We search 12 crystals that contain bismuth for one with a minimum direct gap of 4.066 eV, within 0.100 eV, computing candidates one by one with PBE0 in VASP. Prior to these calculations, each structure was relaxed using PBE. Known values of mean atomic mass for all candidates:

| candidate | structure | mean atomic mass (u) |
|---|---|---|
| NaBiBr2F2 | P4mm | 71.6 |
| Cu2BiSbS4 | P2_1/m | 73.3 |
| K5Sr2Bi3 | I4/mmm | 99.8 |
| La2AlBiO6 | R-3 | 61.0 |
| Y4NbBi2SbO14 | C2/m | 55.1 |
| BiFeO3 | R3c | 62.6 |
| LiZrTiBiO6 | Cm | 45.1 |
| Al5BiSb4 | R3m | 83.1 |
| Li6BiP | P-6m2 | 35.2 |
| ScPb2BiO6 | P4/mmm | 76.4 |
| GaIn2BiO6 | R3 | 60.4 |
| KZrTiBiO6 | Cm | 48.3 |

Earlier results for crystals that contain bismuth show that those with a higher mean atomic mass mostly have a smaller minimum direct gap. This guides the choice of candidates.

We start with GaIn2BiO6, which gives 4.242 eV.

With the result too high, we turn to BiFeO3, which has a higher mean atomic mass (62.6 u). Result: 4.091 eV.

With this result, the crystal that was looked for is found after two runs.